# Search among crystals that contain silicon for a crystal with a prescribed band gap

The aim was to identify, among 13 crystals that contain silicon, a crystal whose band gap equals 4.770 eV to within 0.100 eV. Calculations at the PBEsol level were run with GPAW with local orbitals for one candidate at a time. Structural relaxation had been performed with r2SCAN before the calculations reported here. The table below gives the previously known mean atomic mass of each candidate.

```
candidate,structure,mean atomic mass (u)
Si2GeSnO8,C2,31
Si4GeSn2C,Cm,54
SrGaSiH,P3m1,47
BeSiN2,I-42d,16
BaSi2,CdI2 type,64
Nb2MoSi6,C222,50
Si7Sn,I-42m,39
Be2SiSnSbAs3,P1,64
Si2GeO6,C222,25
Hf3Si2,P4/mbm,118
Si3Ge2,C2/m,46
Be2SiGeAs3P,P1,47
Si5Sn3,Pmm2,62
```

For crystals that contain silicon, it was found earlier that the band gap is mostly smaller where the mean atomic mass is higher. This trend is used in selecting candidates.

A first calculation for Hf3Si2 gave 0.000 eV. Since the last result was too low, a candidate with a lower mean atomic mass was taken. For SrGaSiH (47 u), 0.339 eV was obtained. A result below the target was obtained, so Si2GeO6 was selected, having a lower mean atomic mass of 25 u. The calculation gave 4.739 eV. This crystal is therefore the one that was sought, and the search is ended.